Matching a required formation energy within crystals of space group Pmm2 that contain germanium

The search covers 9 crystals of space group Pmm2 that contain germanium and seeks a formation energy of −0.16 eV/atom, within 0.01 eV/atom. The formation energy of each candidate is calculated separately with PW91 in SIESTA 5.4.2.

For each candidate, the mean nearest-neighbour distance is known from earlier calculations and is given below.

```json
[
  {"candidate": "Si5Ge8Sn3", "mean nearest-neighbour distance (Å)": 2.51},
  {"candidate": "SiGeSn2", "mean nearest-neighbour distance (Å)": 2.60},
  {"candidate": "Ta2SiGe", "mean nearest-neighbour distance (Å)": 2.70},
  {"candidate": "TaWSiGe", "mean nearest-neighbour distance (Å)": 2.59},
  {"candidate": "Zr3Si5Ge8", "mean nearest-neighbour distance (Å)": 2.48},
  {"candidate": "Ta3Si5Ge8", "mean nearest-neighbour distance (Å)": 2.46},
  {"candidate": "Si5Ge8Pb3", "mean nearest-neighbour distance (Å)": 2.53},
  {"candidate": "W2SiGe", "mean nearest-neighbour distance (Å)": 2.55},
  {"candidate": "Na2Mg2GeSe", "mean nearest-neighbour distance (Å)": 2.80}
]
```

Within crystals of space group Pmm2 that contain germanium, earlier results link a larger mean nearest-neighbour distance to a smaller value of formation energy in most cases. The candidates are chosen accordingly.

The first candidate is Na2Mg2GeSe, with a formation energy of −0.44 eV/atom. Too low a value calls for a smaller mean nearest-neighbour distance, so Ta2SiGe (2.70 Å) follows. It gives −0.16 eV/atom. This crystal matches the target −0.16 eV/atom, so the search stops here after two runs.